### Selecting from crystals that contain aluminium by band gap

Which of 16 crystals that contain aluminium has a band gap of 4.4 eV, within 0.2 eV? The band gap is calculated with PBE0 in VASP 6.6.1, one candidate at a time. Relaxation of the structures was done separately, with LDA. Each candidate comes with a known mean atomic mass, listed below.

| candidate | structure | mean atomic mass (u) |
|---|---|---|
| Al4Sb2AsP | I-4 | 57 |
| Al6SbAs3N2 | P3m1 | 45 |
| AlCuO2 | R-3m | 31 |
| AlGa2InO6 | R3 | 38 |
| ScAlO3 | R3c | 24 |
| Al3AsP2 | P3m1 | 36 |
| AlGa2In3N6 | P31m | 50 |
| Al2InBAs4 | Pm | 60 |
| InAlN2 | P3m1 | 42 |
| Sc2AlIn3N6 | P31m | 45 |
| Al2CS | R3m | 25 |
| YAlO3 | P3m1 | 33 |
| AlIn4As2P3 | Cm | 73 |
| AlN | wurtzite | 20 |
| AlInO3 | R3c | 38 |
| AlIn3B2N6 | P31m | 40 |

The choice is guided by earlier results for crystals that contain aluminium: where the mean atomic mass is higher, values of band gap are mostly lower.

For AlN, the first candidate, the band gap is 6.5 eV.

This is above the target. A candidate with a higher mean atomic mass should help, and Al3AsP2 has one, at 36 u. Its result is 2.7 eV.

A linear estimate from the last two results points to a mean atomic mass of about 29 u. The nearest remaining candidate is AlCuO2, at 31 u, which gives 4.4 eV.

This crystal is the one looked for, found after three runs.